We used VASP with PBEsol to work out which pressure gave Na4IrRuO6 (C2) a lattice parameter a of 5.395 Å, allowing 0.004 Å either way. Only the settings 0, 2, 4 and 6 GPa are admissible for the calculations.

At 0 GPa, the starting point, the calculation gave 5.425 Å.

Since pressure usually shortens the lattice parameters, and our value was too high, we went to 4 GPa next. It came out at 5.371 Å.

The linear estimate from the last two runs put the target at about 2.2 GPa, so we went to 2 GPa, the nearest available setting. That gave 5.397 Å.

That was within the tolerance, so we stopped there.